## Determination of the biaxial strain in the (100) plane at which Mg2ZnHgO4 (P4/mmm) attains a specified mean nearest-neighbour distance

Calculations with PBEsol, carried out in Quantum ESPRESSO, were used to determine the biaxial strain in the (100) plane at which the mean nearest-neighbour distance of Mg2ZnHgO4 (P4/mmm) equals 2.208 Å within 0.002 Å. Calculations are available only at the following settings: 0, +0.5, +1 and +1.5 %.

A first calculation at 0 % gives 2.230 Å. The search began at the end of the range of settings. That result exceeded the target, which leaves settings in only one direction. Accordingly, +1 % followed, with a result of 2.209 Å. The search therefore ends, having required two runs in total.